Finding the biaxial strain in the (001) plane that gives WMoSi4 (C2/m) a chosen mean nearest-neighbour distance

The aim is to find the biaxial strain in the (001) plane at which WMoSi4 (C2/m) has a mean nearest-neighbour distance of 2.5018 Å, within 0.0040 Å. The runs use PET-MAD-S 1.6 in UPET. The possible settings are -4.5, -3, -1.5 and 0 %. Values between them were not calculated.

The search starts at 0 %. This gives 2.5791 Å. The last result was too high. In general, stretching a crystal usually moves its atoms apart. This led to -3 % as the next setting, with a result of 2.5267 Å. A linear estimate from the last two runs puts the target near -4.4 %. The closest setting is -4.5 %, which gives 2.5004 Å. The result lies within the tolerance. No further runs were needed.

The following table summarizes the runs. Their order is the order in which they were made.

| strain (%) | mean nearest-neighbour distance (Å) |
|---|---|
| 0 | 2.5791 |
| -3 | 2.5267 |
| -4.5 | 2.5004 |